Using SIESTA 5.4.2 with LDA, candidates among 12 films with (110) faces are calculated one by one until one has a maximum atomic spin moment of 1.389 μB, within 0.100 μB.

Listed here: mean nearest-neighbour distance for every candidate, taken from earlier calculations.

```
candidate       crystal structure                     film  mean nearest-neighbour distance (Å)
Al5Fe2Ni7(110)                  –  14 Å, Fe at the surface                                2.405
FeCu3(110)                      –  10 Å, Fe at the surface                                2.435
Fe2NiRu(110)                    –   8 Å, Ni at the surface                                2.379
MnFe(110)               CsCl type                    5.9 Å                                2.324
MnNiSb(110)          half-Heusler                   10.3 Å                                2.443
MnPtSb(110)          half-Heusler                    6.6 Å                                2.584
Ga6Co4Cu5(110)                  –  10 Å, Co at the surface                                2.316
CoNiPd2(110)                 Pmmm                    4.3 Å                                2.434
MnZn2Ni3(110)                   –  12 Å, Mn at the surface                                2.408
Mg3Ni2O5(110)                   –   7 Å, Ni at the surface                                2.005
FeRu(110)                       –   8 Å, Ru at the surface                                2.466
AlFeRh2(110)                    –   8 Å, Fe at the surface                                2.497
```

Choice of candidate uses a trend from earlier results: among films with (110) faces, those with a larger mean nearest-neighbour distance mostly have a larger maximum atomic spin moment.

For MnFe(110), taken first, the maximum atomic spin moment is 1.539 μB.

Since the value is too high, a crystal with a smaller mean nearest-neighbour distance is chosen next. This is Ga6Co4Cu5(110), with 2.316 Å, and it gives 1.449 μB.

Match found. The search ends with this crystal.